To find the thickness of a film with (110) faces that gives BN (zinc blende) a minimum direct gap of 3.930 eV (within 0.010 eV), I ran VASP 6.6.1 with rSCAN at several settings. Before these runs, the structures were relaxed with a different method, PBEsol. Keep in mind that the settings are limited to 5.1, 7.6, 10.2 and 12.7 Å.

The first run, at 12.7 Å, gave 3.649 eV. My first run was at an end of the range. The value came out too low. That leaves settings on one side only, so I moved to 7.6 Å. It gives 3.688 eV.

The last step moved toward the target without reaching it. A run further along, at 5.1 Å, gave 3.929 eV. This lies within the tolerance of the target. The search took three runs.